### Screening crystals that contain nickel for a target volume per atom

Which of 10 crystals that contain nickel has a volume per atom of 11.4 Å³, within 0.2 Å³? The volume per atom is calculated with PET-OMat-S in UPET, one candidate at a time. Known mean atomic masses of the candidates:

```
candidate              mean atomic mass (u)
LuGa2Ni2 (I4/mmm)                        86
MnNi2Si (Heusler)                        50
MnNi6Pt (Fm-3m)                          75
LaNiBi (half-Heusler)                   136
CdNiO2 (P4/mmm)                          51
Ni2CuMo (P-6m2)                          69
Ni4N (Pm-3m)                             50
Ni2Pt2WMo3 (Pmm2)                       122
MnCoNiCu (P4mm)                          59
Co2NiPtSi8 (I4/mmm)                      50
```

Among crystals that contain nickel, a higher mean atomic mass has mostly gone with a larger volume per atom in earlier results, and the choice follows this.

The search starts with Ni2CuMo, which gives 12.5 Å³.

That is too high, so a crystal with a lower mean atomic mass is next: MnCoNiCu, at 59 u. It gives 11.5 Å³.

This crystal is the one looked for, found after two runs.